Determination of the biaxial strain in the (001) plane at which NbVO5 (Cm) attains a prescribed density

Calculations with PBEsol, performed with VASP 6.6.1, are used to establish at which biaxial strain in the (001) plane the density of NbVO5 (Cm) comes to 4.004 g/cm³ within 0.008 g/cm³. The settings open to calculation are restricted to -1.5, 0, +1.5 and +3 %.

The starting point is 0 %, for which 4.103 g/cm³ is found. Because the current result is too high and stretching a crystal usually lowers its density, the search proceeds to +3 %. The value found there is 4.003 g/cm³. This is within the tolerance, and the search ends. Interpolation between the runs places the exact value of 4.004 g/cm³ at about +2.97 %.